Which of the crystals of space group P2_1/c has the wanted band gap

The target is a band gap of 5.6 eV, with a tolerance of 0.2 eV, among 8 crystals of space group P2_1/c. Each candidate is calculated separately with HSE06 in the unnamed code. The volume per atom of each candidate is already known from earlier calculations:

```
candidate  volume per atom (Å³)
Ag2SO3                    15.34
Al2AuPt                   16.32
ScTaPb2O6                 13.31
ZrO2                      11.71
HfO2                      11.56
LaAs2                     25.12
PdIrGe2                   15.63
Al4RuOs                   13.81
```

In earlier results for crystals of space group P2_1/c, the volume per atom and the band gap mostly move in opposite directions. A larger volume per atom therefore points to a smaller band gap, and that guides the choice. The first candidate is Al2AuPt, with a band gap of 0.0 eV. That is too low, so the next pick has a smaller volume per atom: HfO2, with 11.56 Å³. It gives 5.7 eV. That matches the target within the tolerance, so the search stops with this crystal.